This section asks what pressure brings the mean nearest-neighbour distance of ScFe5 (P6/mmm) to 2.443 Å. A tolerance of 0.002 Å applies, and the calculations use SevenNet-l3i5 in SevenNet. No settings other than 0, 2, 4 and 6 GPa can be run.

The first setting tried is 0 GPa. It gives 2.477 Å.

So far the value is too high. The relevant fact is that pressure usually brings the atoms closer together. Accordingly, 4 GPa is tried next. Its result is 2.454 Å.

A linear estimate based on the two most recent runs gives about 5.9 GPa. The nearest setting available is 6 GPa, and the result there is 2.444 Å.

This lies within the tolerance of the target, and the search ends.